**Search of crystals that contain bismuth for a wanted formation energy**

Here the task is to pick, out of 8 crystals that contain bismuth, one whose formation energy is −1.379 eV/atom, within 0.030 eV/atom. Each candidate is run separately with rVV10 in the unnamed code. For each candidate, the volume per atom is available from earlier calculations:

```
candidate    structure  volume per atom (Å³)
BiSbAs2O8           Pm                  15.1
BiTeF           P6_3mc                  27.8
Ga2Bi2Te3S3         Pm                  27.9
GaGe2BiSe5        P3m1                  25.1
InGeBi3Se7        P3m1                  28.2
In2Bi2Te3S3         Pm                  29.9
Al2Bi2Te3S3         Pm                  27.7
BiSbSe3           C2/m                  29.2
```

Going by earlier results for crystals that contain bismuth, those with a larger volume per atom mostly have a higher formation energy. This guides which one to try. I began with GaGe2BiSe5 and got a formation energy of −0.312 eV/atom. To bring the value down, BiSbAs2O8 is next, as its volume per atom is smaller (15.1 Å³). The result is −1.373 eV/atom. Close enough: this is the crystal that was wanted.